Screening crystals that contain germanium for a desired volume per atom

Which of 16 crystals that contain germanium has a volume per atom of 9.37 Å³, within a tolerance of 0.70 Å³? To answer this, the volume per atom of individual candidates is calculated in turn with LDA in SIESTA 5.4.2. For all candidates, the mean atomic mass is known in advance and is given below.

```
candidate           mean atomic mass (u)
Ge5Sn2Pb (P3m1)                   100.97
GeBiSbSe4 (I-4m2)                 102.75
Si5Ge2C3 (R3m)                     32.17
GeBi2Te2S2 (R3m)                  115.70
HfTaV2Ge2 (P4mm)                  101.10
NiPdSiGe (P2_1)                    66.46
Ge2Sn3Pb3C4 (P3m1)                 97.59
PtGe2 (Cmce)                      113.45
GeS (WC type)                      52.34
TiGeO4 (P-4m2)                     30.75
Si3Ge2C (I-4m2)                    40.25
Ge3N4 (Fd-3m)                      39.13
Ge3SnTe4 (Pmmm)                   105.88
CoPd3Si3Ge (Pm)                    66.88
SiGe9 (Imm2)                       68.18
Co4Si3Ge (R3)                      49.08
```

Earlier results for crystals that contain germanium show that those with a higher mean atomic mass mostly also have a larger volume per atom. This tendency guides the choice of candidates here. The calculation for CoPd3Si3Ge, taken first, gives 13.82 Å³. Since the result exceeds the target, the next candidate is chosen with a lower mean atomic mass. This is Co4Si3Ge, with a mean atomic mass of 49.08 u, and its calculation yields 10.65 Å³. Drawing a straight line through the two most recent results, the target corresponds to a mean atomic mass of roughly 41.89 u. Among the candidates left, Si3Ge2C, with 40.25 u, lies closest, and its calculation gives 16.86 Å³. The result for Si3Ge2C moved away from the target, contrary to the rule of thumb, which shows that the mean atomic mass is not the only factor. To lower the result, a candidate with a lower mean atomic mass is selected, namely TiGeO4 (30.75 u). It yields 9.45 Å³. As this value is within the tolerance of the target, the search is concluded, and this crystal is the one sought.